# Finding the biaxial strain in the (001) plane that gives Na4Br3Cl (Pm-3m) a chosen volume per atom

At what biaxial strain in the (001) plane does the volume per atom of Na4Br3Cl (Pm-3m) reach 26.109 Å³, to within 0.060 Å³? We answer this with calculations using r2SCAN in GPAW. The choice is restricted to -1, 0, +1 and +2 %, since these are the only settings at which a run can be made.

We begin at +1 % and obtain 25.719 Å³. So far the value is too low. Physics gives a clear hint here: stretching a crystal usually gives it more volume. Following that hint, we move to +2 % and obtain 26.134 Å³. That is close enough to the target of 26.109 Å³, so we stop. Between the runs, interpolation gives about +1.94 % as the setting for exactly 26.109 Å³.